The search looked for an electronic permittivity of 4.7, within 0.1, among 12 crystals that contain tellurium. Each candidate was calculated in turn in the unnamed plane-wave code at the PBEsol level.

Values of band gap from earlier calculations were available for all candidates and are given below.

| candidate | structure | band gap (eV) |
|---|---|---|
| BaSrTe2 | R-3m | 1.467 |
| Cs2TeI6 | Fm-3m | 1.145 |
| Li2ZnGeTe2Se2 | P1 | 1.294 |
| MgZn4Te5 | I-4m2 | 1.358 |
| BaSrTe4O12 | Amm2 | 1.927 |
| Mg3ZnTe2Se2 | C2 | 1.946 |
| K3NaTe2O8 | P-3m1 | 2.566 |
| Mg6TeSe5 | C2/m | 1.361 |
| Mg2Zn2CdTe5 | I-4m2 | 1.337 |
| Mg2AlCuTe4 | I-42m | 1.426 |
| Li2YSbTe3Se | Pm | 0.893 |
| GaInTeS2 | Cc | 1.599 |

The choice of candidates followed earlier results for crystals that contain tellurium, in which a larger band gap mostly came with a lower electronic permittivity.

The search began with BaSrTe2, which gave 6.3.

Since the value exceeded the target, the next candidate was BaSrTe4O12, with a larger band gap of 1.927 eV. Its result was 4.7.

This was the crystal sought, and the search ended after two runs.